PbO (single layer): determination of the biaxial strain in its plane required for a specified band gap

We require the biaxial strain in its plane that brings the band gap of PbO (single layer) to 2.343 eV (tolerance 0.020 eV). Runs were made with CP2K 2026.2 at the PBE level. The settings that can be calculated are 0, +0.75, +1.5 and +3 %. Values in between cannot be run.

The first run, at +1.5 %, gives 2.483 eV. The result exceeds the target, but one run cannot show the trend. A second run at +3 % gives 2.330 eV. That lies within tolerance, and no further runs are needed. Interpolation between the runs suggests that 2.343 eV exactly corresponds to about +2.873 %.